**Ga3InSe3S (P3m1): finding the pressure that gives the wanted volume per atom**

At which pressure does the volume per atom of Ga3InSe3S (P3m1) reach 23.25 Å³, within 0.10 Å³? I answered this with PET-OMat-S+D3(BJ) calculations in UPET. The only settings available for runs are 0, 1, 2, 3 and 4 GPa.

First run: 0 GPa, result 24.82 Å³.

The result so far is too high. Since pressure lowers the volume per atom, I moved to 2 GPa, which gives 23.47 Å³.

Not far enough yet, so the next run is further along at 3 GPa, which gives 22.97 Å³.

Between 2 GPa and 3 GPa there is no further setting to try, and neither result is close enough to 23.25 Å³. The nearer of the two is 2 GPa, at 23.47 Å³. If the result changed linearly between them, the target would be reached near 2.4 GPa.